PbPS3 (single layer): setting band gap by biaxial strain in its plane

PbPS3 (single layer): the biaxial strain in its plane that gives a band gap of 1.796 eV within 0.030 eV is sought. Each run uses PBEsol in PySCF. Structures were relaxed beforehand with PBE. The grid of settings is fixed at 0, +1, +2 and +4 %, so every run has to use one of these.

Starting at 0 %: 1.891 eV. Run one sat at the edge of the available settings and came out too high. With one side left to search, +1 % is next. Result: 1.784 eV. This is within tolerance of the target, so the search ends. An interpolation puts exactly 1.796 eV at roughly +0.89 %.